Using PET-OMat-S in UPET 0.3.1, we calculate the density of 13 crystals of the Cu3Au type one by one until one comes within 0.400 g/cm³ of 8.022 g/cm³.

We already have the mean atomic mass for each candidate, so we list it here:

```
candidate  mean atomic mass (u)
MgHg3                       157
YPt3                        169
Cu3Pt                        96
Sr3Ca                        76
Au3Pd                       174
CuAu3                       164
AlFe3                        49
AgRh3                       104
Nb3Sn                        99
Ru3Mo                       100
GdSn3                       128
La3Al                       111
MnZn3                        63
```

For crystals of the Cu3Au type, earlier results suggest that the mean atomic mass and the density tend to rise together: a higher mean atomic mass mostly means a higher density. That guides which candidate to try.

Our first calculation is for Ru3Mo. The result is 11.610 g/cm³.

That is too high, so we pick a crystal with a lower mean atomic mass next: MnZn3, whose mean atomic mass is 63 u. It gives 8.058 g/cm³.

This is close enough to the target of 8.022 g/cm³, so the search ends with this crystal after two runs.